Searching among crystals that contain phosphorus for a chosen c-axis lattice thermal conductivity at 300 K

Here we search among 10 crystals that contain phosphorus for a crystal with a c-axis lattice thermal conductivity at 300 K of 20 W/(m K), give or take 1 W/(m K). Each candidate is calculated separately with PBEsol in VASP 6.6.1.

Earlier calculations have already provided the Debye temperature for every candidate, as shown in the table below.

```
candidate,structure,elastic Debye temperature (K)
Mg2PI,R-3m,311.39
Al2SbP,P-4m2,364.43
Al3AsP2,P-4m2,469.21
AlIn3P4,P3m1,324.95
Al4AsP3,P-4m2,484.03
AlGa2In2P5,R3m,372.99
Al3SbAsP,P3m1,367.53
Al2BP3,P3m1,598.39
Al2GaAs2P,I-4m2,394.65
CsCdP,P4/nmm,187.88
```

To choose among the candidates, we rely on earlier results for crystals that contain phosphorus. In those, a higher Debye temperature has mostly been accompanied by a higher c-axis lattice thermal conductivity at 300 K. We begin with CsCdP, whose c-axis lattice thermal conductivity at 300 K comes out as 1 W/(m K). Since the result is too low, the next candidate should have a higher Debye temperature. Al2GaAs2P, at 394.65 K, gives 21 W/(m K). With this result we have found the crystal we were after, and no further calculations are needed. In total, the search for 20 W/(m K) took two runs.